# The biaxial strain in its plane at which SnSe2 (single layer) reaches a target band gap

The task is to set the biaxial strain in its plane so that the band gap of SnSe2 (single layer) is 0.885 eV, give or take 0.007 eV. We use PBE calculations in GPAW. Only the following settings are possible for the runs: -1.2, 0, +1.2 and +2.4 %.

We start at 0 %. The result is 0.800 eV.

The result is too low. One run is not enough to show the direction. So we also run at +1.2 %, which gives 0.843 eV.

A linear estimate from the last two runs gives about +2.4 %. The closest setting we have is +2.4 %. The run there gives 0.880 eV.

So the target of 0.885 eV is met within the tolerance. It took three runs.

All the runs described above are listed here in order.

```
strain (%),band gap (eV)
0,0.800
1.2,0.843
2.4,0.880
```